This section reports on a search among 16 titanium-doped crystals that contain carbon for one with a substitution energy of -0.79 eV, with a tolerance of 0.09 eV. Each candidate is calculated in turn with PBEsol in the unnamed plane-wave code.

The change in volume per atom of each candidate is known from earlier calculations and is listed below.

```
candidate  crystal structure                      defect  change in volume (%)
Ta2NbC3                P-3m1  Ti-doped, cell of 24 atoms                 -0.77
Zr5Al2C3                R-3m  Ti-doped, cell of 30 atoms                 -1.35
HfNbC2                P4/mmm  Ti-doped, cell of 32 atoms                 -1.14
ZrHf2CN2              I4/mmm  Ti-doped, cell of 30 atoms                 -1.39
Nb2W2CN3                  Pm  Ti-doped, cell of 24 atoms                 -0.39
HfTa4C5                 R-3m  Ti-doped, cell of 40 atoms                 -0.86
W2C                    P-31m  Ti-doped, cell of 27 atoms                 -0.13
Sc4C3                  I-43d  Ti-doped, cell of 56 atoms                 -0.69
Hf2CN                  P-3m1  Ti-doped, cell of 36 atoms                 -0.90
TaC                rock salt  Ti-doped, cell of 54 atoms                 -0.31
Zr3HfC4                Pm-3m  Ti-doped, cell of 32 atoms                 -1.29
Ta3CN2                   R32  Ti-doped, cell of 24 atoms                 -0.69
Ta3Nb2VC3               P3m1  Ti-doped, cell of 36 atoms                 -0.39
Zr5C3N2                 R-3m  Ti-doped, cell of 30 atoms                 -1.30
WMo3C4                  Imm2  Ti-doped, cell of 32 atoms                 -0.01
TaNbC2                    Cm  Ti-doped, cell of 24 atoms                 -0.76
```

The choice among the candidates draws on earlier results for titanium-doped crystals that contain carbon, in which those with a larger change in volume per atom mostly have a lower substitution energy. The first candidate is Ti-doped HfTa4C5, whose substitution energy comes out as 0.22 eV. The last result is too high, so a crystal with a larger change in volume per atom was taken next: Ti-doped Nb2W2CN3, with a change in volume per atom of -0.39 %. It gave -2.61 eV. Because the result is too low, a candidate with a smaller change in volume per atom followed, namely Ti-doped Ta2NbC3 with -0.77 %. The calculated value is -0.84 eV. This crystal is therefore the one sought, and the search is concluded after three runs.